## Biaxial strain in the (001) plane as a route to a target mean nearest-neighbour distance in W3MoO12 (P4mm)

At which biaxial strain in the (001) plane does the mean nearest-neighbour distance of W3MoO12 (P4mm) reach 1.8149 Å, within 0.0020 Å? Calculations with PBE in VASP answer this. Runs could be performed at -1.6, -0.8, 0, +0.8 and +1.6 % and at no other settings.

Starting at 0 %, the value obtained is 1.8309 Å. Here the value was too high, and stretching a crystal usually moves its atoms apart. The next setting chosen on that basis was -1.6 %, giving 1.8157 Å. Since this is within the tolerance of the target value, the search was complete after two runs.